Using the chgnet package with CHGNet 0.3.0, we calculate the change in volume per atom of 11 point defects in crystals that contain tellurium one at a time, until one reaches -1.845 % within 0.300 %.

For reference, we list the distance to the site's neighbours of each candidate. These values come from earlier calculations.

```
candidate,crystal structure,defect,mean distance to neighbours (Å)
SnPbTeSe,R3m,14.3% Sb,3.20
GeSnTeSe,R3m,"In-doped, cell of 28 atoms",2.66
Ca4Te3Se,Pm-3m,"Sr-doped, cell of 32 atoms",3.24
CdTe,wurtzite,"P-doped, cell of 36 atoms",2.54
PbTe,rock salt,"In-doped, cell of 32 atoms",3.17
CuTe2,Pa-3,"Fe-doped, cell of 24 atoms",2.59
MnZn2NiTe4,Pmm2,"25% P, +2% biaxial strain in the (001) plane",2.38
MnNiTeSe,P3m1,25% P,2.31
MgCdTeS,P3m1,"Cu-doped, +1% biaxial strain in the (0001) plane, cell of 36 atoms",2.56
ZnHgTeS,R3m,25% As,2.49
TeO3,R-3c,"N-doped, cell of 32 atoms",1.99
```

Earlier results for point defects in crystals that contain tellurium show that those with a larger distance to the site's neighbours mostly have a larger change in volume per atom. We use this to guide the choice of candidates.

We start the search with ZnHgTeS with 25% As and obtain -3.107 %.

That lies below the target, so we look for a larger distance to the site's neighbours. The choice is In-doped GeSnTeSe, whose distance to the site's neighbours is 2.66 Å, and the result is 3.311 %.

A linear estimate gives a distance to the site's neighbours of about 2.52 Å. Among the remaining candidates, P-doped CdTe comes closest at 2.54 Å. It gives -2.036 %.

This is close enough to the target, so we have found the crystal in question.